To find where the density of Ba2TaBiO6 (C2/m) comes to 8.107 g/cm³, within 0.008 g/cm³, we vary the biaxial strain in the (001) plane and calculate each setting with PBEsol in VASP 6.6.1. Each candidate setting must come from this list: -1, -0.5, 0, +0.5 and +1 %.

At 0 %, the calculation returns 8.061 g/cm³. So far the result is too low, and physics points the way: stretching a crystal usually lowers its density. The search therefore tries -0.5 % and obtains 8.102 g/cm³. That meets the target of 8.107 g/cm³ within the tolerance, so no further runs are needed.